Among 11 crystals that contain tin, the search is for a crystal with a Young's modulus of 151 GPa, allowing 4 GPa. Each candidate's Young's modulus is computed in turn with PET-OMat-S in UPET. Previous calculations have established the mean nearest-neighbour distance of all the candidates, which are summarised in the table below.

```
candidate   structure  mean nearest-neighbour distance (Å)
Si7Sn5             Cm                                2.486
Si2Ge7Sn         Imm2                                2.473
GeSn3C2         I-4m2                                2.317
SiGe4Sn          P3m1                                2.493
Si2GeSnC2          Cm                                2.031
Co2NiAuSn4       P2/m                                2.593
Si4GeSn3        P-43m                                2.530
Si4GeSn5         Imm2                                2.573
SiGe4Sn          Imm2                                2.513
Ge2SnPb         P-4m2                                2.727
CrCuSn2O6          R3                                2.049
```

Earlier results for crystals that contain tin show that those with a larger mean nearest-neighbour distance mostly have a lower Young's modulus, and this guides the choice among the candidates.

Beginning with Si2Ge7Sn, the Young's modulus is found to be 100 GPa. Too low, then. Moving to a smaller mean nearest-neighbour distance leads to GeSn3C2 (2.317 Å), for which the calculation returns 102 GPa. The last result lies below the target, which points to a crystal with a smaller mean nearest-neighbour distance. CrCuSn2O6, at 2.049 Å, produces 180 GPa. No crystal emerged from this search. According to the results and the rule that steered it, the crystal in question ought to have a mean nearest-neighbour distance of between 2.049 Å and 2.317 Å, but none of the candidates still untried lies there. The nearest value, 180 GPa, belonged to CrCuSn2O6.